### Search over biaxial strain in the (0001) plane for a target density in BaCd2P2 (P-3m1)

This search fixes the biaxial strain in the (0001) plane for which BaCd2P2 (P-3m1) reaches a density of 5.43 g/cm³, give or take 0.01 g/cm³. Calculations: PET-OMat-S, UPET 0.3.1. We can run the calculations only at -0.8, 0, +0.8 and +1.6 %.

First run at 0 %: 5.37 g/cm³. So far the value is too low, and stretching a crystal usually lowers its density. This points to -0.8 % as the next setting. It gives 5.43 g/cm³. Target reached: -0.8 % gives 5.43 g/cm³. Total: two runs.